This search looks for the strain along [100] under uniaxial stress at which the mean nearest-neighbour distance of InAlN2 (Cm) comes to 1.9528 Å, within 0.0007 Å, using LDA in VASP. We can run calculations only at -3, -1.5, 0, +1.5 and +3 %.

Starting at 0 %, the calculation gives 1.9461 Å. The value so far is too low. Since stretching a crystal usually moves its atoms apart, the search moves to +1.5 %, which gives 1.9494 Å. The last two runs, joined by a straight line, point to roughly +3.0 %. At +3 %, the nearest available setting, the result is 1.9523 Å. That is within the tolerance, which ends the search after three runs.